At what strain along [0001] under uniaxial stress does the transverse strain of Sc2InN3 (P-3m1) come to 0.267 %, within 0.050 %? The runs below, done with CHGNet 0.3.0+D3(BJ) in the chgnet package, answer this. I should say that runs are possible at -2, -1, +1 and +2 % and at nothing in between.

The first run, at +1 %, gave -0.234 %. The value so far is too low. Since a crystal that is stretched in one direction usually shrinks across it, the next setting belongs on the side that corrects this, so I tried -1 %, which gives 0.282 %. This result is close enough to 0.267 %, so no further runs are needed. The search took two runs in total.